One by one, 13 crystals that contain lanthanum are calculated with LDA in FLEUR, with the goal of finding a minimum direct gap of 1.8 eV within 0.1 eV. The structures used here had previously been relaxed with PBE+D3(BJ). We start from the mean atomic mass of the candidates, which is known and listed here.

| candidate | structure | mean atomic mass (u) |
|---|---|---|
| LaYGeI2 | R3m | 111 |
| LaAlO3 | P3m1 | 43 |
| LaAlTe3 | P3m1 | 110 |
| LiLaO2 | P4/mmm | 44 |
| LaIO | P4/nmm | 94 |
| LiLaBr4 | R-3m | 78 |
| LaBiS2O | P4/nmm | 86 |
| LaInTe3 | P3m1 | 127 |
| LaScTe3 | P3m1 | 113 |
| LaAgTeSe | R3m | 113 |
| La2Se3 | R-3m | 103 |
| LiLaSO | P4/nmm | 48 |
| LaBiSe2O | P4/nmm | 104 |

Among crystals that contain lanthanum, a higher mean atomic mass has mostly gone together with a smaller minimum direct gap in earlier results, and the search makes use of this. Starting with LaAlO3, we obtain a minimum direct gap of 2.6 eV. Since the value is too high, we move to a crystal with a higher mean atomic mass, namely LiLaBr4 at 78 u. Its result is 1.8 eV. That crystal meets the target within the tolerance, so the search concludes here, having taken two runs.